Which of 10 crystals that contain germanium has a band gap of 2.16 eV, within 0.07 eV? The band gap is calculated with TPSS in VASP, one candidate at a time. Structures used here come from an earlier relaxation with PBEsol. For each candidate, the mean atomic mass is known in advance:

```
candidate      structure  mean atomic mass (u)
Si4GeC5             P3m1                    25
Ti2GePbO6         P4/mmm                    47
Sr6GeSnO2           Imm2                    75
Ni2Ir2SiGe3           Pm                    93
Ge3N4             P6_3/m                    39
HfTiSi2Ge2            C2                    71
Mg4SiGe2SnO12         P1                    29
GeSnO4            I4_1md                    43
Ti3Pt3Si2Ge          P-6                    95
WSiGe               I4mm                    95
```

For crystals that contain germanium, earlier results link the mean atomic mass to the band gap: where the mean atomic mass is higher, the band gap is mostly smaller. The choice of candidates follows this. First, Ti2GePbO6 is calculated: 1.85 eV. With the value too low, the next candidate is Ge3N4, with a lower mean atomic mass (39 u). It yields 2.19 eV. This is the crystal that was looked for, and the search ends.